This report covers a search for the strain along [1-100] under uniaxial stress that gives CdTe (wurtzite) a volume per atom of 34.23 Å³ within 0.01 Å³, based on PBEsol calculations in VASP 6.6.1. Only 0, +0.5, +1 and +1.5 % are available as settings for the runs.

At +1 %, the first calculation yields 34.34 Å³. Status: the value is too high. It is known that stretching a crystal usually gives it more volume. Setting +0.5 % lies on the side this indicates, and its result is 34.28 Å³. The last two runs, joined by a straight line, point to roughly +0.08 %. Run at 0 %: 34.23 Å³. This is within tolerance of the target, and the search ends.